The question is which isotropic strain brings the minimum direct gap of BN (zinc blende) to 9.25 eV, within 0.04 eV. Each run uses LDA in the unnamed code. Only the settings -3, -1.5, 0, +1.5, +2 and +2.5 % are available for runs.

Starting at 0 % gives 8.83 eV. Too low so far. With a single run the direction is unknown, so +1.5 % is tried next: 8.62 eV. A linear estimate from the last two runs puts the target near -3.00 %. The closest setting, -3 %, yields 9.26 eV. That is close enough to 9.25 eV, within tolerance, so no further run is made.